Finding the thickness of a film with (0001) faces that gives In3Ni2 (P-3m1) the wanted density of states near the Fermi level

The aim is to find the thickness of a film with (0001) faces at which In3Ni2 (P-3m1) has a density of states near the Fermi level of 0.33 states/eV per atom, to within 0.01 states/eV per atom. Each run uses PBEsol in Quantum ESPRESSO. Only the settings 5.3, 10.6, 15.9 and 21.1 Å can be computed.

Starting at 5.3 Å, the calculation returns 0.62 states/eV per atom. A value too high at the extreme setting leaves settings on one side only. Of these, 15.9 Å comes next. Its result is 0.36 states/eV per atom. The target has not yet been reached in this direction, so 21.1 Å, further along, is tried next and gives 0.33 states/eV per atom. The target was 0.33 states/eV per atom. This result is within the tolerance, so no further run is needed.